**The estimated Vickers hardness across crystals of space group Pmm2 and the search for a target value**

The task is to find, among 12 crystals of space group Pmm2, a crystal whose estimated Vickers hardness is 5.44 GPa, within 0.07 GPa. Each candidate is calculated in turn with GFN1-xTB as implemented in tblite. For each candidate, the volume per atom from earlier calculations is given in the table below.

<table>
<tr><th>candidate</th><th>volume per atom (Å³)</th></tr>
<tr><td>Al3Ga3As5N</td><td>20.7</td></tr>
<tr><td>Al3Ga3AsP5</td><td>22.0</td></tr>
<tr><td>Al8As7P</td><td>21.6</td></tr>
<tr><td>In4As3P</td><td>27.7</td></tr>
<tr><td>Al5InP6</td><td>22.3</td></tr>
<tr><td>Al5GaAsP5</td><td>21.6</td></tr>
<tr><td>Al3BAsP3</td><td>19.0</td></tr>
<tr><td>GaInAsP</td><td>24.6</td></tr>
<tr><td>AlGaIn2P4</td><td>23.8</td></tr>
<tr><td>AlGa3SbP3</td><td>23.4</td></tr>
<tr><td>Si5Ge6Sn</td><td>23.8</td></tr>
<tr><td>Al3BAs2P2</td><td>19.1</td></tr>
</table>

Earlier results for crystals of space group Pmm2 show that those with a larger volume per atom mostly have a lower estimated Vickers hardness. This tendency guides the choice among the candidates. The search begins with Al3Ga3AsP5. Its estimated Vickers hardness is 5.11 GPa. Because this is too low, the search moves to Al5GaAsP5, a crystal with a smaller volume per atom of 21.6 Å³. Its result is 5.41 GPa. This crystal is therefore the one that was sought, and the search ends after two runs.